The aim is the pressure giving KNa2Sb (Heusler) a minimum direct gap of 1.05 eV, within 0.05 eV, found by PBEsol calculations in VASP. The runs are restricted to 0, 1.5, 3 and 6 GPa.

At 0 GPa the result is 0.77 eV. The next run uses 1.5 GPa and gives 1.04 eV. It lies on the only remaining side, because the first run, at an extreme setting, was too low. As this lies within the tolerance, no further runs are needed. The search took two runs.